Question: which of 14 crystals that contain bismuth has a density of 3.934 g/cm³, within 0.200 g/cm³? We calculate the density one candidate at a time, using MACE-MPA-0 in MACE 0.3.16. For all candidates, the mean atomic mass is known in advance:

```
candidate      structure  mean atomic mass (u)
Li7BiO6               R3                  25.3
GaInBi2Se6         P-6m2                 107.6
Cr2AgBiO8            I-4                  45.7
LaScFeBiO6            R3                  54.5
Li2VBiO6              R3                  37.0
AuPdBi4Sb4          C222                 162.6
LiZr2BiO6         P4/mmm                  49.4
NaSnBi2           P4/mmm                 139.9
Mg2BiCl              R3m                  73.3
Li2NbBiO6           Amm2                  41.2
GeSnBi2Sb2Se8         P2                 106.0
YGaBi2              P3m1                 144.1
Li3BiS3              R3c                  46.6
Al2In3BiAs4          R3m                  90.7
```

Earlier results for crystals that contain bismuth show a trend. Those with a higher mean atomic mass mostly have a higher density. We use this to guide the choice.

We start with NaSnBi2. The result is 7.872 g/cm³.

Above target. The next choice is Li7BiO6, with a lower mean atomic mass of 25.3 u. Its result is 4.067 g/cm³.

The result is close enough to the target. So this crystal is the one we wanted.